The density of MgZnCdO3 (Cm) was to be brought to 5.711 g/cm³, within 0.020 g/cm³, by choice of the pressure. The runs used PBEsol in VASP. No runs were possible between or beyond the listed settings, which were 0, 4, 8 and 12 GPa.

The search began at 0 GPa, which gave 5.264 g/cm³. Because pressure raises the density and the value so far was too low, the setting 4 GPa was tried next. It gave 5.428 g/cm³. The last two runs, joined by a straight line, met the target near 10.9 GPa. The next run used 12 GPa, as near as was available, and gave 5.715 g/cm³. This was within the tolerance, and the search ended after three runs.

The following table lists the runs in the order they were made.

```
pressure (GPa)  density (g/cm³)
0                         5.264
4                         5.428
12                        5.715
```